How the share of Sn replaced by Mg is chosen to give SnSe (rock salt) a wanted volume per atom

The task is to find the share of Sn replaced by Mg at which SnSe (rock salt) has a volume per atom of 22.70 Å³, within 0.40 Å³. For this, calculations are made with PBE in VASP 6.6.1. It should be kept in mind that runs are possible at 0, 25, 50, 75 and 100 % and at no other settings.

The search is started at 0 %, where 27.85 Å³ is obtained. The search was started at an extreme setting, and the result came out too high. Only one direction is left open. With 25 %, the next run yields 26.39 Å³. Moving in the same direction as before, the next run is made at 75 %. This is done because the last step went the right way but not far enough. It gives 22.94 Å³. The target is therefore met within the tolerance, and the search ends here after three runs.